The question for Ga8As3P5 (Pm) is at which biaxial strain in the (100) plane its mean nearest-neighbour distance reaches 2.406 Å, within 0.001 Å. We answer it with PET-OMat-S calculations in UPET. The setup allows runs at 0, +0.5, +1 and +1.5 % only, and nothing in between.

The first run, at +1.5 %, gives 2.414 Å.

Our current value was too high. Physics helps here: stretching a crystal usually moves its atoms apart. That fixes the side of the next setting, +1 %, and the run there gave 2.410 Å.

A straight line through the last two runs reaches the target at about +0.50 %. The nearest setting available is +0.5 %, and it gives 2.406 Å.

The target is met at +0.5 % with 2.406 Å. In total the search needed three runs.

The runs described so far are summarised below, in the order in which we made them.

<table>
<tr><th>strain (%)</th><th>mean nearest-neighbour distance (Å)</th></tr>
<tr><td>1.5</td><td>2.414</td></tr>
<tr><td>1</td><td>2.410</td></tr>
<tr><td>0.5</td><td>2.406</td></tr>
</table>